The volume per atom of K4SnS4 (P-43m) as a function of biaxial strain in the (001) plane

At which biaxial strain in the (001) plane does the volume per atom of K4SnS4 (P-43m) reach 31.776 Å³, within 0.060 Å³? I answer this question with calculations using PBE in VASP. Calculations are available only at the following settings: -1.5, -0.75, 0, +0.75 and +1.5 %.

At 0 %, the starting point, the result is 31.637 Å³.

The value so far is too low. Since stretching a crystal usually gives it more volume, I move to +0.75 %, which gives 31.958 Å³. I have to conclude that none of the available settings is within the tolerance. The results for the neighbours 0 % and +0.75 % bracket the target of 31.776 Å³. Of these, 0 % comes closest, giving 31.637 Å³. A straight line through the two results would meet the target at roughly +0.32 %.